The task is to pick out, among 8 crystals that contain germanium, one with a shear modulus of 83.9 GPa, within 4.0 GPa. Each candidate is calculated in turn with PBE in the unnamed code.

Each candidate's volume per atom has been calculated before, and those values are collected below.

| candidate | structure | volume per atom (Å³) |
|---|---|---|
| ZrGeO4 | I4_1/a | 10.755 |
| NbGeO4 | Cmmm | 10.885 |
| Zr2GeO6 | C2 | 21.729 |
| HfSi4Ge2SnO16 | C2 | 16.948 |
| Zn4SiGe3N8 | P1 | 12.041 |
| Ti3GeO8 | P2/m | 10.441 |
| Ga2SiGeO7 | Cm | 11.473 |
| CdCo6Ge6 | P6/mmm | 13.442 |

Past results for crystals that contain germanium suggest that a larger volume per atom mostly comes with a lower shear modulus. The search leans on that tendency when picking candidates.

The calculation begins with Zn4SiGe3N8 and returns 77.5 GPa. The value lies below the target. A smaller volume per atom is needed, and Ga2SiGeO7, with 11.473 Å³, gives 48.2 GPa. Ga2SiGeO7 breaks the rule of thumb by moving away from the target, so more than the volume per atom must be at work. The search continues nonetheless. Since the value is below the target, the search moves to a crystal with a smaller volume per atom, namely ZrGeO4 (10.755 Å³), which gives 84.1 GPa. This result is close enough to the target of 83.9 GPa, which makes this crystal the one sought.